### Screening of crystals that contain barium for a target formation energy

This record covers a search among 10 crystals that contain barium for a formation energy of -3.206 eV/atom within 0.060 eV/atom. The formation energy of each candidate was calculated individually, using PBEsol in GPAW 26.7.0.

The mean atomic mass was known for each candidate in advance:

| candidate | mean atomic mass (u) |
|---|---|
| BaSr3Sn4O12 (Pmm2) | 53.35 |
| BaSrHf2O6 (P4/mmm) | 67.79 |
| BaSrTi2O6 (P4/mmm) | 41.67 |
| BaPbO3 (Imma) | 78.51 |
| BaAu2 (P6/mmm) | 177.09 |
| BaTeO4 (I4_1/a) | 54.82 |
| BaCdF4 (R-3m) | 54.29 |
| Ba2NbFeO6 (P4/mmm) | 51.94 |
| Ba3TiAl2O8 (Cm) | 45.84 |
| BaCaTi2O6 (Imm2) | 36.91 |

The choice was guided by earlier results for crystals that contain barium, among which a higher mean atomic mass mostly went with a higher formation energy.

Run one was done for BaSr3Sn4O12 and gave -2.314 eV/atom. With the result too high, the search moved to a lower mean atomic mass: BaCaTi2O6 (36.91 u), which gave -3.165 eV/atom. The result met the target of -3.206 eV/atom within the tolerance, so this was the crystal being sought.